At which biaxial strain in the (001) plane does the band gap of In2SiGeO7 (Cm) reach 2.8 eV, within 0.1 eV? I answer this with r2SCAN calculations in VASP 6.6.1. For this exercise, runs are possible at -1.5, 0, +1.5 and +3 % only.

I begin with 0 %, which yields 3.1 eV. Since the result is too high and one run shows no direction, I add a run at +1.5 %. It gives 3.0 eV.

The direction is right but the step was not large enough. I continue to +3 % and obtain 2.8 eV. That is close enough to 2.8 eV, and the search ends.